**A target band gap for Ba2HfTiO6 (P4/mmm): search over the shear strain between [100] and [001]**

For Ba2HfTiO6 (P4/mmm), a band gap of 2.59 eV is wanted, within 0.01 eV. The shear strain between [100] and [001] that gives it is found from AM05+U calculations in VASP. For the structures, an earlier relaxation with PBEsol was used. Runs are possible only at 0, +1.12, +2.25 and +3.38 %.

A first run at 0 % gives 2.70 eV. Too high a value was returned by the first run. That run had been made at an extreme setting. For this reason the remaining candidates all lie on one side, and +2.25 % is taken next. The result is 2.63 eV. A straight line through the last two runs reaches the target at about +3.5 %. The nearest available setting is +3.38 %. It gives 2.59 eV. This is within the tolerance, and the search ends.

A summary of every run is given in the following table, in the order of calculation.

```
strain (%)  band gap (eV)
0                    2.70
2.25                 2.63
3.38                 2.59
```